Using PBEsol in VASP, I searched for the biaxial strain in the (0001) plane at which the mean nearest-neighbour distance of Al2Ga4P3N3 (P3m1) equals 2.0677 Å, within a tolerance of 0.0008 Å. Only the settings -1, 0, +1 and +2 % can be run, and no values in between.

The starting point was 0 %, where the result was 2.0623 Å. With the result too low, I relied on the fact that stretching a crystal usually moves its atoms apart. That points towards +2 %, which gave 2.0732 Å. Drawing a straight line through the last two results, one arrives at about +1.0 %. The closest setting available is +1 %, and it gave 2.0677 Å. With this result the target is met within the tolerance, after three runs.